The target is a mean nearest-neighbour distance of 2.498 Å for GaIn4P5 (Imm2), within 0.001 Å. The setting to vary is strain along [001] under uniaxial stress. Each run uses PET-OMat-S in UPET 0.3.1. The settings at which a calculation may be performed are restricted to -1.5, 0, +1.5 and +3 %.

The first result is 2.501 Å. It comes from the run at 0 %. So far the result was too high. It is known that stretching a crystal usually moves its atoms apart. That pointed to −1.5 % as the next setting. The run gave 2.498 Å. At −1.5 % the value is 2.498 Å. That is within the tolerance. The search is done after two runs.